For PdPtSi2 (Pmc2_1), the biaxial strain in the (010) plane is varied until the calculated mean nearest-neighbour distance equals 2.4348 Å within 0.0004 Å. All runs use r2SCAN in VASP. Calculations are available only at the settings 0, +1.2, +2.4 and +3.6 %.

The search begins at 0 %, where the result is 2.4282 Å.

The value so far is too low. Since stretching a crystal usually moves its atoms apart, the next run used +2.4 %, which gave 2.4345 Å.

The target is met at +2.4 %, where the calculation gives 2.4345 Å. This took two runs.